**Finding the biaxial strain in the (0001) plane that gives NaMoSO (R3m) a set density**

Using UPET with PET-OMAD-S, we change the biaxial strain in the (0001) plane for NaMoSO (R3m) until its density lies within 0.010 g/cm³ of 5.119 g/cm³. No setting other than -1, 0, +1 and +2 % can be run.

The first run, at 0 %, gives 5.199 g/cm³. The current result is too high. Because stretching a crystal usually lowers its density, the step goes to +2 %. It gives 5.061 g/cm³. From a straight line through the last two points, the target lies at about +1.2 %. At +1 %, the nearest available setting, the run gives 5.121 g/cm³. The result is close enough to 5.119 g/cm³, and the search ends here.